This search uses PBEsol in Quantum ESPRESSO to find out at which biaxial strain in the (001) plane the band gap of Ge3Sn3N8 (Pm) comes to 0.71 eV, within 0.01 eV. Runs can be done only at 0, +1, +2 and +3 %, and at no other settings.

First up is +2 %, giving 0.75 eV.

Since the result is above the target and one run cannot show the way, the next run is at +3 %. It comes out at 0.68 eV.

The target of 0.71 eV lies between what +2 % and +3 % give, and those two are neighbours, so no setting remains to try. Neither result is within tolerance. The best available is +3 % with 0.68 eV, and linear interpolation suggests about +2.6 %.